**The mean nearest-neighbour distance of GaAlN2 (P4/mmm) as a function of strain along [001] under uniaxial stress**

For GaAlN2 (P4/mmm), the strain along [001] under uniaxial stress is sought at which the mean nearest-neighbour distance equals 2.05 Å to within 0.01 Å. The calculations employ r2SCAN and were run in VASP. The available settings are limited to -3, -2, -1 and 0 %, and calculations at intermediate values are not possible.

The initial run was made at 0 % and produced 2.07 Å. It is established that stretching a crystal usually moves its atoms apart. Given that the value so far is too high, the next setting to examine is −2 %, and its result is 2.03 Å. A straight line through the last two runs reaches the target at about −1.0 %. The nearest available setting is −1 %, which gave 2.05 Å. This lies within the tolerance of the target, and the search is concluded after three runs.